**Crystals of space group P-6m2 with a given longitudinal speed of sound**

For 14 crystals of space group P-6m2, the question is which one has a longitudinal speed of sound of 6.204 km/s within 0.100 km/s. Runs use PBEsol with VASP 6.6.1, one crystal at a time.

Earlier calculations provide the volume per atom for all candidates, as shown here.

| candidate | volume per atom (Å³) |
|---|---|
| CsSr2AsCl2 | 33.2 |
| MgTiIn2N4 | 13.2 |
| TiW2CN2 | 10.0 |
| NiPtRu2 | 13.2 |
| BaScGeH | 21.9 |
| Y2ScAlO6 | 12.5 |
| ZrTaN2 | 11.0 |
| PtRu5 | 13.6 |
| Ni7Si4 | 11.1 |
| VWN2 | 9.3 |
| CaScGeH | 18.8 |
| Al2SbAs | 20.5 |
| Al3Cd | 17.6 |
| SrScGeH | 20.3 |

The candidates are crystals of space group P-6m2. Earlier results for crystals of space group P-6m2 indicate that a larger volume per atom mostly comes with a lower longitudinal speed of sound, and this guides which candidate is tried.

BaScGeH comes first and gives 4.271 km/s.

Too low: the search moves to a smaller volume per atom, choosing Y2ScAlO6 (12.5 Å³). The result is 7.723 km/s.

By linear estimate from the last two results, the target lies near a volume per atom of 16.6 Å³. The closest remaining candidate, Al3Cd at 17.6 Å³, gives 4.855 km/s.

A straight line through the last two results puts the target at a volume per atom of about 15.2 Å³. PtRu5 comes nearest among those left (13.6 Å³) and gives 6.286 km/s.

The search stops here, since this crystal meets the target. Total: four runs.